Our question is which of 11 crystals of two elements has a mean nearest-neighbour distance equal to 2.06 Å, within a tolerance of 0.05 Å. We answer it by calculating one candidate at a time, with SevenNet-l3i5+D3(BJ) in SevenNet.

The following table lists the known mean atomic mass of each crystal.

```
candidate	mean atomic mass (u)
TiO2 (Pbcn)	26.6
HfSe2 (Pca2_1)	112.1
Sc2O3 (P-3m1)	27.6
CO2 (P3_221)	14.7
CsN3 (P4/mmm)	43.7
CdAs (Pbca)	93.7
Sc2O3 (Ia-3)	27.6
Ca2As (I4/mmm)	51.7
BaCl2 (P-62m)	69.4
CdTe (zinc blende)	120.0
TiS3 (P2_1/m)	36.0
```

To choose among the candidates, we can draw on earlier results for crystals of two elements. In these, crystals with a higher mean atomic mass mostly have a larger mean nearest-neighbour distance.

A first calculation is made for BaCl2. The result is 3.15 Å.

Since the value is too high, the next candidate should have a lower mean atomic mass. We take CO2 (14.7 u) and find 1.40 Å.

Assuming a straight line through the two most recent points, the target should correspond to a mean atomic mass of about 35.3 u. We therefore calculate TiS3, whose mean atomic mass of 36.0 u is closest, and obtain 2.25 Å.

We are above the target, so we look for a lower mean atomic mass. The choice falls on TiO2, with 26.6 u, which gives 1.87 Å.

This is too low, so we next choose a crystal with a higher mean atomic mass: Sc2O3 (P-3m1), whose mean atomic mass is 27.6 u. It gives 2.10 Å.

With this result we have found the crystal we were looking for, and no further candidates need to be examined.